Which of these 11 crystals of four elements has a mean nearest-neighbour distance of 2.57 Å, to within 0.03 Å? We find out by calculating candidates one after another with r2SCAN in VASP.

Each candidate's mean atomic mass is known beforehand and is listed here.

```json
[
  {"candidate": "AlGa3Sb3P", "structure": "Pmm2", "mean atomic mass (u)": 79},
  {"candidate": "Mg4ScAlO7", "structure": "P6_3/mmc", "mean atomic mass (u)": 22},
  {"candidate": "Nb2VCN2", "structure": "I4mm", "mean atomic mass (u)": 46},
  {"candidate": "ScInCdC2", "structure": "P-4m2", "mean atomic mass (u)": 59},
  {"candidate": "ZnSn2Pb2Te5", "structure": "P4mm", "mean atomic mass (u)": 136},
  {"candidate": "KLaRu2O6", "structure": "P4/mmm", "mean atomic mass (u)": 48},
  {"candidate": "InCu3Ag2Sn2", "structure": "Pm", "mean atomic mass (u)": 95},
  {"candidate": "LuGe3H3O6", "structure": "R3m", "mean atomic mass (u)": 38},
  {"candidate": "Ba2Li2CS", "structure": "P-6m2", "mean atomic mass (u)": 55},
  {"candidate": "Ba3Zr2HfO9", "structure": "Cmmm", "mean atomic mass (u)": 61},
  {"candidate": "AlSbAsP", "structure": "R3m", "mean atomic mass (u)": 64}
]
```

Within crystals of four elements, the mean nearest-neighbour distance is mostly larger when the mean atomic mass is higher, based on earlier results. We lean on that here.

1. Starting with ZnSn2Pb2Te5, we get a mean nearest-neighbour distance of 3.04 Å.
2. Above target, so on to InCu3Ag2Sn2, where the mean atomic mass is lower (95 u). It gives 2.65 Å.
3. A straight line through the last two results puts the target at a mean atomic mass of about 87 u. Of the crystals left, AlGa3Sb3P comes nearest, at 79 u, and it gives 2.56 Å.

This is the crystal we were looking for, so the search stops after three runs.